**Finding the thickness of a film with (110) faces at which Au (bcc) reaches a target mean nearest-neighbour distance**

We look for the thickness of a film with (110) faces that brings the mean nearest-neighbour distance of Au (bcc) to 2.6436 Å (tolerance 0.0030 Å), using EAM in LAMMPS. Runs are possible only at 4.6, 6.9, 9.2 and 11.5 Å.

A run at 9.2 Å opens the search with 2.6945 Å.

The value lies above the target, and a single point gives no direction. We therefore try 4.6 Å and get 2.6434 Å.

The value falls within the tolerance. No further run is needed.